The question here is which pressure brings the density of Li2FeOsN6 (R-3) to 6.251 g/cm³, within 0.030 g/cm³. I ran MACE-MPA-0 in MACE 0.3.16 to find it. The available runs cover 0, 4, 8 and 16 GPa and nothing in between.

At 0 GPa the result is 5.821 g/cm³. At this point the value was too low, and it is known that pressure raises the density. Following that, I tried 8 GPa, which gave 6.243 g/cm³. This lies close enough to the target of 6.251 g/cm³, and I stopped after two runs.